Let's find which pressure brings the minimum direct gap of KCaZrTaO6 (F-43m) to 2.706 eV, within 0.004 eV. The calculations use PBE in CP2K. The structures weren't relaxed again. They had been relaxed with r2SCAN before. We can only run the calculation at a fixed set of settings, namely 0, 2, 4, 6 and 8 GPa.

At 0 GPa, the first calculation comes out at 2.683 eV. So the opening run was at the edge of the range, and it gave too low a value. There is no room to go further out, which means every remaining candidate is on one side. We take 2 GPa next and get 2.705 eV. Since this is within the tolerance of the target value, there is no need for another run.